Quantum ESPRESSO calculations with PBEsol guide the search. The target is a maximum atomic spin moment of 3.050 μB for MnCo (CsCl type), within 0.002 μB. We vary the thickness of a film with (110) faces. We can run the calculation only at 4, 6, 7.9 and 9.9 Å.

The search starts at 4 Å, with a result of 2.807 μB. With the first run placed at the extreme end of the range and its result too low, the search could only move in one direction. 7.9 Å was therefore tried next, giving 3.050 μB. This meets the target of 3.050 μB. The search ends.